Which biaxial strain in the (001) plane brings the density of Ta2NbMoC4 (Cm) to 11.01 g/cm³, give or take 0.02 g/cm³? The calculations below, done with PBE in GPAW, settle it. Settings other than 0, +0.8, +1.6 and +2.4 % could not be run, so only those values are covered.

At +0.8 %, the first calculation comes out at 11.13 g/cm³. Here the physics helps: stretching a crystal usually lowers its density. With the current value too high, the search moves to +2.4 %, giving 10.88 g/cm³.

Drawing a straight line through the last two points puts the target near +1.57 %. At +1.6 %, the closest setting available, the result is 11.01 g/cm³. With that, the target is met within tolerance and no further runs are needed.